### Selecting from crystals of space group Fm-3m by mean nearest-neighbour distance

Which of 10 crystals of space group Fm-3m has a mean nearest-neighbour distance of 2.798 Å, within 0.040 Å? We calculate the mean nearest-neighbour distance one candidate at a time with HSE06 in the unnamed code. We start from the known mean atomic mass of all candidates:

| candidate | mean atomic mass (u) |
|---|---|
| InCu7 | 70.0 |
| MgMnF6 | 24.2 |
| Fe7Co | 56.2 |
| Ba2ScRuO6 | 51.7 |
| Pt7Sn | 185.5 |
| CaMnF6 | 26.1 |
| BaMnF6 | 38.3 |
| SrMnF6 | 32.1 |
| Nb3W | 115.6 |
| Cu7Au | 80.2 |

Earlier results for crystals of space group Fm-3m show that those with a higher mean atomic mass mostly have a larger mean nearest-neighbour distance. We use this to guide the choice. The search begins with Fe7Co and obtains 2.615 Å. The value lies below the target, so the next candidate has a higher mean atomic mass: Cu7Au at 80.2 u, giving 2.625 Å. The result falls short of the target. Next comes Nb3W, whose mean atomic mass is higher at 115.6 u, and it yields 2.815 Å. With this the target 2.798 Å is reached, and this crystal is our answer. The search uses three runs.